At which thickness of a film with (11-20) faces does the mean nearest-neighbour distance of GaBP2 (P3m1) come to 2.0410 Å? The answer is found by calculations with PET-MAD-S 1.6 in UPET. A deviation of up to 0.0030 Å is accepted. Calculations are restricted to the settings 3.5, 5.3, 7.1 and 8.8 Å.

The search starts at 5.3 Å. The result is 2.0212 Å. Since the value is too low, the setting has to change. Which way to change it is unknown after one run. The run at 3.5 Å gives 1.9708 Å.

The change moved the value away from the target. The next run therefore goes the other way, to 7.1 Å. It gives 2.0310 Å. The last step went in the right direction but not far enough. The next run goes further, to 8.8 Å. It gives 2.0398 Å. The result is close enough to the target. The search finishes after four runs.

All runs from this workflow are collected in the following table. They appear in the order of execution.

\begin{tabular}{lr}
\hline
thickness (Å) & mean nearest-neighbour distance (Å) \\
\hline
5.3 & 2.0212 \\
3.5 & 1.9708 \\
7.1 & 2.0310 \\
8.8 & 2.0398 \\
\hline
\end{tabular}